## Screening of crystals that contain indium for a target mean nearest-neighbour distance

The task was to find which of 12 crystals that contain indium has a mean nearest-neighbour distance of 1.4858 Å, within 0.0500 Å. The mean nearest-neighbour distance was calculated for one candidate at a time with rev-vdW-DF2 in VASP 6.6.1. Known values of the mean atomic mass for the candidates are tabulated below.

| candidate | structure | mean atomic mass (u) |
|---|---|---|
| Ga2InTeSe2 | Cm | 90 |
| AlGaIn2Te4 | P3m1 | 105 |
| Al2In2AsN3 | P3m1 | 50 |
| MnIn2GeTe5 | P3m1 | 111 |
| KInBrCl | Amm2 | 67 |
| AlIn7Te8 | Cm | 116 |
| InB2SbN2 | P3m1 | 48 |
| GaInTeSe | Cm | 98 |
| InB7N8 | Cmm2 | 19 |
| InSb3Te6 | Pm | 125 |
| GaInO2 | P6_3/mmc | 54 |
| InNi2Au | P4/mmm | 107 |

Earlier results for crystals that contain indium showed that those with a higher mean atomic mass mostly had a larger mean nearest-neighbour distance. This trend was used to choose the next candidate.

The search started with GaInO2, which gave 2.0804 Å.

The value was above the target. InB7N8 followed, with a lower mean atomic mass of 19 u, and yielded 1.4946 Å.

The target of 1.4858 Å was met by InB7N8, at 1.4946 Å, after two runs.